Here it is shown how one of 12 crystals of three elements can be found with an elastic constant C33 within 10 GPa of 219 GPa. Each calculation is made with MACE-MPA-0 in MACE and covers a single candidate.

The table below gives the mean nearest-neighbour distance for each candidate, as obtained in earlier calculations.

<table>
<tr><th>candidate</th><th>mean nearest-neighbour distance (Å)</th></tr>
<tr><td>BaZrTe3 (P6_3/mmc)</td><td>3.1110</td></tr>
<tr><td>Al2TeO6 (P4_2/mnm)</td><td>1.9142</td></tr>
<tr><td>Mg2BiBr (R-3m)</td><td>2.9681</td></tr>
<tr><td>CuGeO2 (P3m1)</td><td>1.9557</td></tr>
<tr><td>TiTa3Ru2 (P4/mmm)</td><td>2.7624</td></tr>
<tr><td>Ni4Sb3S5 (R3)</td><td>2.3516</td></tr>
<tr><td>HfRuN (P3m1)</td><td>2.1550</td></tr>
<tr><td>KAl9Co2 (P6/mmm)</td><td>2.5264</td></tr>
<tr><td>AgHg4Pd4 (I4/mmm)</td><td>2.8421</td></tr>
<tr><td>AlGa8Ni6 (R-3)</td><td>2.4436</td></tr>
<tr><td>InNiCu (I4mm)</td><td>2.6151</td></tr>
<tr><td>GaIn3Pt2 (P-4m2)</td><td>2.7458</td></tr>
</table>

In earlier results for crystals of three elements, crystals with a larger mean nearest-neighbour distance mostly showed a lower elastic constant C33. Candidates are therefore picked with this trend in mind.

The search is started with KAl9Co2. Its elastic constant C33 comes out as 127 GPa. A smaller mean nearest-neighbour distance should bring the value up, so HfRuN is chosen, with 2.1550 Å. Its result is 293 GPa. By a linear estimate through the last two points, a mean nearest-neighbour distance of about 2.3206 Å would be needed. Of the candidates not yet calculated, Ni4Sb3S5 comes nearest, at 2.3516 Å, and its result is 165 GPa. The search ends without a match. From the results obtained so far and the rule used to guide the search, the wanted crystal is expected to have a mean nearest-neighbour distance between 2.1550 Å and 2.3516 Å, but none of the untried candidates falls in that range. The closest result, 165 GPa, was obtained for Ni4Sb3S5.